Formation energy as the selection criterion among crystals that contain copper

Among 15 crystals that contain copper, one with a formation energy of −0.721 eV/atom, within 0.050 eV/atom, was sought. Candidates were calculated one after another with PBEsol in Quantum ESPRESSO. The table below records the mean nearest-neighbour distance of each candidate, taken from earlier calculations.

| candidate | mean nearest-neighbour distance (Å) |
|---|---|
| InCuTe2 (I-42d) | 2.6254 |
| Ti2Cu3Ag (P3m1) | 2.6309 |
| GaCuSe2 (I-42d) | 2.3918 |
| NiCuSn (P3m1) | 2.4922 |
| CoCu (CsCl type) | 2.4150 |
| CuRuSi2 (P4/mmm) | 2.5255 |
| CoCu3 (Cmme) | 2.4125 |
| NiCu2Pt (C2/m) | 2.5191 |
| InCuPtPb (F-43m) | 2.8939 |
| TaCuO3 (R-3c) | 1.9761 |
| NiCu (WC type) | 2.4643 |
| CuSn4As3 (P-6m2) | 2.6956 |
| Ti2CoCu2Pt2Ru (Pmmm) | 2.5792 |
| In2CuAgCl8 (P-4) | 2.3522 |
| Cu2ZnSnSe4 (I-4) | 2.4179 |

The search drew on earlier results for crystals that contain copper, in which a larger mean nearest-neighbour distance mostly coincided with a higher formation energy.

Candidate 1, CoCu3, gave a formation energy of 0.084 eV/atom.

Since the value exceeded the target, TaCuO3 was chosen for its smaller mean nearest-neighbour distance of 1.9761 Å. Its result was −2.068 eV/atom.

A straight line through the last two results put the target at a mean nearest-neighbour distance of about 2.2493 Å. Of the remaining candidates, In2CuAgCl8 came nearest (2.3522 Å) and gave −0.883 eV/atom.

Too low. A larger mean nearest-neighbour distance was sought, and GaCuSe2, at 2.3918 Å, gave −0.455 eV/atom.

After four runs, no crystal was found. The results and the search rule placed the mean nearest-neighbour distance of the wanted crystal between 2.3522 Å and 2.3918 Å, and none of the remaining candidates lay in that interval. The nearest value came from In2CuAgCl8, with −0.883 eV/atom.